The question for GdVO4 (I4_1/amd) is at which biaxial strain in the (110) plane its strain normal to the plane reaches −2.429 %, within 0.300 %. We are answering it with PET-OMat-S calculations in UPET 0.3.1. Runs are only possible at -2, -1, +1 and +2 %.

At +1 %, the starting point, the result is −1.284 %. So far the result is too high. Since a crystal that is stretched in a plane usually gets thinner across it, we moved to +2 % next, and that gave −2.614 %.

With that inside the tolerance, we can stop. The search used two runs altogether. For exactly −2.429 %, interpolation between the runs gives a setting of about +1.86 %.